We calculate the elastic constant C33 of 10 crystals of space group P4/mmm one by one with MACE-MPA-0 in MACE until one reaches 274 GPa within 10 GPa.

Previous calculations already determine the mean nearest-neighbour distance for every candidate, which the table summarises.

| candidate | mean nearest-neighbour distance (Å) |
|---|---|
| Ti2GePbO6 | 2.12 |
| BaNbPO2 | 2.37 |
| NbVSiC | 2.29 |
| CsSnI2Cl | 3.22 |
| TiTaNb2C4 | 2.23 |
| FeNiPd2 | 2.67 |
| V3Zn8Pt | 2.71 |
| CaLa2CdAg4 | 3.21 |
| AlGaIr2 | 2.62 |
| Ba2RuPbO6 | 2.23 |

Earlier results for crystals of space group P4/mmm show that those with a larger mean nearest-neighbour distance mostly have a lower elastic constant C33. This guides the choice of candidates.

We calculate BaNbPO2 first and obtain 243 GPa.

The result is too low. A smaller mean nearest-neighbour distance points to NbVSiC, with 2.29 Å, and the calculation gives 272 GPa.

This crystal meets the target of 274 GPa, and the search stops.